The aim is to find the biaxial strain in the (0001) plane at which the density of states near the Fermi level of NiAu2PdSn4 (P-3m1) equals 0.37 states/eV per atom, within a tolerance of 0.01 states/eV per atom. The calculations use PBEsol in Quantum ESPRESSO 7.5. The set of settings at which calculations were possible is limited to -1.2, 0, +1.2 and +2.4 %.

A first run is made at +2.4 %, giving 0.46 states/eV per atom. A value that is too high at an extreme setting leaves only one direction open. Accordingly, 0 % was examined next, and it gave 0.41 states/eV per atom. A straight line through the last two results reaches the target at about -1.9 %. The nearest available setting is -1.2 %, which gives 0.37 states/eV per atom. Since this agrees with the target of 0.37 states/eV per atom to within the tolerance, the search concludes after three runs.

A summary of all runs, in the sequence in which they were made, is provided below.

| strain (%) | DOS within 0.2 eV of the Fermi level (states/eV per atom) |
|---|---|
| 2.4 | 0.46 |
| 0 | 0.41 |
| -1.2 | 0.37 |